The aim is an elastic constant C12 of 177.65 GPa for Cu3Pt (Cu3Au type), within 1.00 GPa, by changing the pressure. Each setting was calculated with PBEsol, using VASP. One thing to be aware of is that the setting cannot be varied freely. Runs are possible at 0, 1.5, 3 and 4.5 GPa and at no other values.

A first run at 0 GPa gives 173.67 GPa. Starting at an extreme setting has a useful consequence here: the value was too low, so every remaining candidate lies on the same side. The next run used 3 GPa and returned 187.53 GPa. From the last two runs, a linear estimate gives about 0.9 GPa. Taking the nearest available setting, 1.5 GPa, the result is 180.80 GPa. Neither 0 GPa nor 1.5 GPa gives a value within the tolerance, although the target of 177.65 GPa lies between their results and they are adjacent settings. The closest is 1.5 GPa, with 180.80 GPa. A linear estimate places the target at about 0.8 GPa.